Determination of the biaxial strain in the (0001) plane that yields a prescribed in-plane stress in Zr4AlInN2 (P-6m2)

The aim is an in-plane stress of 5.63 GPa for Zr4AlInN2 (P-6m2), with a tolerance of 0.60 GPa. The required biaxial strain in the (0001) plane is located by a series of PBEsol calculations in VASP. The settings considered here are restricted to -2, -1, +1 and +2 %.

A first calculation at -2 % gives -5.82 GPa. It is known that more stretching needs more tensile stress. With the current value too low, the calculation was therefore repeated at +1 %, which yielded 2.61 GPa. A straight line through the last two runs reaches the target at about +2.1 %. The nearest available setting, +2 %, gives 5.27 GPa. This lies within the tolerance, and the search was concluded after three runs.